Goal: among 8 crystals of space group C2/m that contain oxygen, one with an effective electron mass of 0.465 mₑ, within 0.020 mₑ. Candidates run one by one with LDA in CP2K 2026.2. Structures were relaxed beforehand with r2SCAN.

The table gives the band gap of each candidate, taken from earlier calculations.

| candidate | band gap (eV) |
|---|---|
| CaMgCdO3 | 1.6 |
| GaInCu2O4 | 0.4 |
| Mg2P2O7 | 5.4 |
| Y2InCu3O6 | 1.8 |
| Zr2Al2O7 | 3.5 |
| Mg2Sb2O7 | 2.1 |
| Mg2Bi2O7 | 0.5 |
| Mg2As2O7 | 3.3 |

The choice is guided by earlier results for crystals of space group C2/m that contain oxygen: where the band gap is larger, the effective electron mass is mostly larger. First candidate: Y2InCu3O6, effective electron mass 0.720 mₑ. The result is too high, so GaInCu2O4 follows, its band gap smaller at 0.4 eV. Result 0.447 mₑ. That meets the target. The search ends with this crystal after two runs.